### Among germanium-doped crystals, a crystal with the wanted substitution energy

The task is to find, among 13 germanium-doped crystals, a crystal with a substitution energy of 3.742 eV within 0.100 eV. We calculate one candidate after another with MACE-MPA-0, using MACE 0.3.16.

From earlier calculations, I already know the change in volume per atom of every candidate:

| candidate | crystal structure | defect | change in volume (%) |
|---|---|---|---|
| Al3B2AsP4 | R3m | Ge-doped, cell of 40 atoms | 0.673 |
| In3SbAs2 | I-4m2 | Ge-doped, cell of 30 atoms | -1.370 |
| Nb2GaC | P6_3/mmc | Ge-doped, cell of 32 atoms | -0.417 |
| Ga3InP4 | Amm2 | Ge-doped, cell of 32 atoms | 0.669 |
| TiNbAl2Ru4 | R-3m | Ge-doped, cell of 32 atoms | -0.223 |
| HfPdSi | Pnma | Ge-doped, cell of 24 atoms | 0.583 |
| Al2SbP | R3m | Ge-doped, cell of 28 atoms | -1.444 |
| GaP | wurtzite | Ge-doped, cell of 36 atoms | 0.911 |
| Al3InN4 | P3m1 | Ge-doped, cell of 32 atoms | 0.890 |
| Hf2TiCN2 | P3m1 | Ge-doped, cell of 24 atoms | 4.622 |
| GaB5As3P3 | P3m1 | Ge-doped, cell of 36 atoms | 0.136 |
| SiO2 | P4_12_12 | Ge-doped, cell of 24 atoms | 0.260 |
| AlBO3 | R-3c | Ge-doped, cell of 40 atoms | 1.172 |

To choose the next candidate, I rely on earlier results for germanium-doped crystals: those with a larger change in volume per atom mostly have a higher substitution energy. For the first candidate, Ge-doped HfPdSi, we obtain 0.394 eV. To raise the result, we look for a crystal with a larger change in volume per atom. Ge-doped Hf2TiCN2, at 4.622 %, gives 3.765 eV. That is close enough to 3.742 eV, and the search ends with this crystal.